We searched among 11 crystals of three elements for one with a band gap of 0.5 eV, within 0.1 eV, calculating the band gap of one candidate at a time with PBEsol in GPAW. The structures used here had first been relaxed with a different method, PBE. For every candidate, the mean atomic mass had been known beforehand. The table below gave it.

| candidate | structure | mean atomic mass (u) |
|---|---|---|
| AlIn5Sb6 | Cm | 111 |
| CdHg2Te3 | C2 | 149 |
| Ge6SnPb | Pm | 95 |
| InHO2 | Pmn2_1 | 37 |
| LiBiO3 | R-3c | 53 |
| PbSO4 | Pmn2_1 | 51 |
| Cu2HgI4 | I-42m | 119 |
| GaInAs2 | R3m | 84 |
| WSiC2 | P6_3mc | 59 |
| MgGeO3 | C2/c | 29 |
| GaIn2Sb3 | I-4m2 | 111 |

Earlier data on crystals of three elements showed a higher mean atomic mass mostly paired with a smaller band gap. The next candidate was chosen with this in mind. We began with MgGeO3 and obtained 2.4 eV. Since the last result was too high, a candidate with a higher mean atomic mass was taken. For GaInAs2 (84 u), 0.0 eV was obtained. A straight line through the last two results put the target at a mean atomic mass of about 73 u. Of the remaining candidates, WSiC2 came nearest, at 59 u, and gave 0.0 eV. Since the value was below the target, the search moved to a lower mean atomic mass with InHO2, at 37 u, which gave 1.7 eV. Treating the last two results as lying on a straight line suggested a mean atomic mass of about 53 u, so LiBiO3, with 53 u, was calculated next, yielding 0.6 eV. This crystal met the target within the tolerance, and the search ended after five runs.